# How the biaxial strain in the (0001) plane must be set to reach the wanted strain normal to the plane in SiPbP2 (R3m)

Problem: at which biaxial strain in the (0001) plane does the strain normal to the plane of SiPbP2 (R3m) reach 0.294 %, to within 0.030 %? This is answered by calculations with PBE+D3(BJ) in Quantum ESPRESSO 7.5. Restrict the search to -1.6, -0.8, +0.8 and +1.6 %, since these are the only settings at which runs can be carried out.

Run 1 at -0.8 %: 0.209 %. The current result is too low. Given that a crystal that is stretched in a plane usually gets thinner across it, -1.6 % is the sensible next choice, and it yields 0.275 %. This meets the target: at -1.6 % the value is 0.275 %, against 0.294 %, after two runs.